**Finding a crystal with a given surface energy among films with (110) faces that contain molybdenum**

Calculations with PET-MAD-S 1.6, run in UPET 0.3.1, are used here to find which of 8 films with (110) faces that contain molybdenum has a surface energy of 3.25 J/m², within a tolerance of 0.05 J/m², testing one candidate at a time.

Previous calculations have established the mean nearest-neighbour distance of every candidate. These values are collected in the following table.

| candidate | crystal structure | film | mean nearest-neighbour distance (Å) |
|---|---|---|---|
| Ta3WMo2(110) | P4/mmm | 4.5 Å | 2.635 |
| MoAs(110) | Pnma | 8.9 Å | 2.479 |
| Nb2WMo2(110) | C2/m | 8.5 Å | 2.621 |
| MoN(110) | I4/mmm | 6.0 Å | 2.014 |
| Ta2W2Mo(110) | I4mm | 9.1 Å | 2.678 |
| WMo4(110) | I4/m | 14.8 Å | 2.666 |
| WMo(110) | CsCl type | 9.0 Å | 2.660 |
| W2MoSi6(110) | Fmmm | 5.9 Å | 2.432 |

Earlier results for films with (110) faces that contain molybdenum show that those with a larger mean nearest-neighbour distance mostly have a higher surface energy as well. This trend guides the choice among the candidates.

For Nb2WMo2(110), tried first, the surface energy is 2.98 J/m². This is too low, so the next candidate should have a larger mean nearest-neighbour distance: WMo4(110), with 2.666 Å. It gives 3.25 J/m². This result is within the tolerance, and so this crystal is the answer to the search.